## Screening of crystals that contain nitrogen for a chosen value of the density

This search targets a density of 6.98 g/cm³ (within 0.10 g/cm³) among 10 crystals that contain nitrogen. I calculate candidates one by one with AM05 in SIESTA. For guidance, the table below gives the known mean atomic mass of each candidate.

| candidate | mean atomic mass (u) |
|---|---|
| ScN (P6_3/mmc) | 29.5 |
| ScV2IN2 (P-6m2) | 50.3 |
| ScInN2 (P3m1) | 46.9 |
| LaScN2 (P4/mmm) | 53.0 |
| HfMoN2 (P4/mmm) | 75.6 |
| SiGe3Sn2N8 (Pm) | 42.5 |
| CaCN2 (R-3m) | 20.0 |
| Zr2CN (P4/mmm) | 52.1 |
| NbN (wurtzite) | 53.5 |
| GaInN2 (P3m1) | 53.1 |

Earlier results for crystals that contain nitrogen show that those with a higher mean atomic mass mostly have a higher density. I use this trend to guide the choice of the next candidate. For the first candidate, ScN, the calculation gives 3.70 g/cm³. With the result below the target, I move to ScV2IN2, whose mean atomic mass of 50.3 u is higher. The calculation gives 6.10 g/cm³. A linear estimate from the last two points gives a mean atomic mass of about 57.9 u. I therefore calculate NbN, with 53.5 u the closest remaining, and get 6.88 g/cm³. I therefore take this crystal as the one I was looking for, since its result meets the target within the tolerance. In total I made three runs.